**Share of In replaced by V as a means of setting the mean nearest-neighbour distance of In2O3 (R-3c)**

The question taken up next concerns In2O3 (R-3c): which share of In replaced by V gives it a mean nearest-neighbour distance of 1.980 Å, to within 0.007 Å? It is settled by calculations with PBEsol in VASP 6.6.1. Calculations are available at 0, 25, 50 and 75 % and at no other settings.

The search opens with a run at 0 %, which gives 2.133 Å. The first run was placed at one end of the range of settings, and its result came out too high. Only settings on one side are left to try, so the search moves to 25 %, which gives 2.045 Å. A linear estimate from the last two results puts the target near 43 %. The closest setting that can be used is 50 %, where the result is 2.007 Å. The linear estimate from the last two runs is about 68 %, and the nearest available setting, 75 %, yields 1.985 Å. This lies within the tolerance of the target, and the search ends after four runs.